## Searching crystals of space group P4/mmm for a wanted value of elastic constant C44

Out of 16 crystals of space group P4/mmm, the aim was to find one with an elastic constant C44 of 71.3 GPa, allowing 3.0 GPa. Candidates were calculated one after another with MACE-MPA-0 in MACE.

The table below lists the volume per atom of each candidate, taken from earlier calculations.

| candidate | volume per atom (Å³) |
|---|---|
| Y3Zn2Cu | 22.3 |
| Sr3Nb2SnO9 | 13.8 |
| FeCoNiPt | 12.7 |
| Mg2ZnCuO4 | 9.8 |
| MnAl2Ag | 14.7 |
| CoNi9Pt2 | 11.8 |
| BaSrTaSnO6 | 14.5 |
| Co2PdRuSi8 | 14.2 |
| Al2Co6C | 10.7 |
| HfNbV2N4 | 10.3 |
| PtIrW6 | 15.6 |
| Co6PbSb | 13.3 |
| Y3Zn2Pd | 22.5 |
| Sc2PN | 15.4 |
| Co3Cu | 11.2 |
| Fe6CoPd5 | 13.6 |

Among crystals of space group P4/mmm, earlier results showed that the elastic constant C44 was mostly lower where the volume per atom was larger. The search followed this trend.

1. The search started with MnAl2Ag. Its elastic constant C44 was 48.4 GPa.
2. Since the value was below the target, the search moved to a smaller volume per atom with Co3Cu, at 11.2 Å³, which gave 124.7 GPa.
3. Treating the last two results as lying on a straight line suggested a volume per atom of about 13.6 Å³, so Fe6CoPd5, with 13.6 Å³, was calculated next, yielding 95.8 GPa.
4. Being too high, the result led to the choice of BaSrTaSnO6, a crystal with a larger volume per atom of 14.5 Å³, which yielded 59.2 GPa.
5. From the last two results, a linear estimate gave a volume per atom of about 14.2 Å³. Of those not yet calculated, Co2PdRuSi8 was nearest at 14.2 Å³. It gave 69.7 GPa.

The value was close enough to 71.3 GPa, and the search stopped with this crystal.